## Which of the crystals of space group C222_1 has the wanted minimum direct gap

The aim was to find, among 10 crystals of space group C222_1, one whose minimum direct gap is 5.420 eV to within 0.200 eV, calculating candidates one after another with PBEsol in VASP.

For each candidate the mean atomic mass was known beforehand, as the table shows.

| candidate | mean atomic mass (u) |
|---|---|
| Ga2InN3 | 49.38 |
| NaLiAl2O4 | 18.49 |
| AlPO4 | 20.33 |
| NaLiAl2Se4 | 49.97 |
| SiS2 | 30.74 |
| LaSb3O9 | 49.86 |
| NaLiAl2S4 | 26.52 |
| LaP3O9 | 28.91 |
| CO2 | 14.67 |
| CsCuCl3 | 60.56 |

Since crystals of space group C222_1 with a higher mean atomic mass have mostly shown a smaller minimum direct gap in earlier results, the candidates are chosen with this in mind.

The search began with CO2, with a result of 6.913 eV. The result exceeds the target, so the next choice was NaLiAl2S4, with its higher mean atomic mass of 26.52 u. It gives 3.437 eV. A straight line through the last two results puts the target at a mean atomic mass of about 19.76 u. Of the remaining candidates, AlPO4 (20.33 u) comes nearest, and it gives 5.535 eV. This is within the tolerance, so the crystal sought has been found after three runs.